Finding the biaxial strain in the (001) plane that gives V2H (C2/m) the wanted volume per atom

This part concerns V2H (C2/m). Using PBE calculations in GPAW, I search for the biaxial strain in the (001) plane at which its volume per atom is 9.392 Å³, give or take 0.030 Å³. I can only run calculations at the following settings: -3, -1.5, 0, +1.5 and +3 %.

My first calculation was at 0 %. The result is 9.693 Å³. The value so far was too high. Since stretching a crystal usually gives it more volume, I moved to -1.5 %, on the side this points to, and obtained 9.554 Å³. On a linear estimate through the last two runs, the target lies at about -3.2 %. I used -3 %, the nearest available, and obtained 9.412 Å³. Since this is within the tolerance, no further runs were needed.